Search among 12 crystals of space group P4/mmm for a longitudinal speed of sound of 6.86 km/s, within 0.10 km/s. Each longitudinal speed of sound is calculated separately, with PBEsol in VASP 6.6.1. Earlier calculations give the volume per atom of each candidate:

| candidate | volume per atom (Å³) |
|---|---|
| CsKNb2O6 | 13.2 |
| AlFe3Co2 | 11.2 |
| TiNbAl2Ru4 | 14.0 |
| Al2NiPt | 13.0 |
| CsCd4P3 | 25.2 |
| Ti3Rh2Mo | 14.7 |
| CoPt | 12.9 |
| Ti2BeRu | 13.5 |
| NaInO | 16.6 |
| Ta3Nb | 17.6 |
| NbVMo2 | 15.2 |
| VWSi4 | 13.0 |

Among crystals of space group P4/mmm, earlier results link the two properties. When the volume per atom is larger, the longitudinal speed of sound is mostly lower. The choice follows this.

The first candidate is CsKNb2O6. Its longitudinal speed of sound comes out at 7.74 km/s.

Too high. Next comes a crystal with a larger volume per atom, NbVMo2 (15.2 Å³). Result: 6.16 km/s.

By a linear estimate the target lies at a volume per atom near 14.3 Å³. Among those left, TiNbAl2Ru4 is closest (14.0 Å³). Its result: 6.60 km/s.

A straight line through the last two results puts the target at a volume per atom of about 13.3 Å³. Of the candidates left, Ti2BeRu comes nearest, at 13.5 Å³. It gives 6.83 km/s.

The result is within the tolerance. The search ends with this crystal.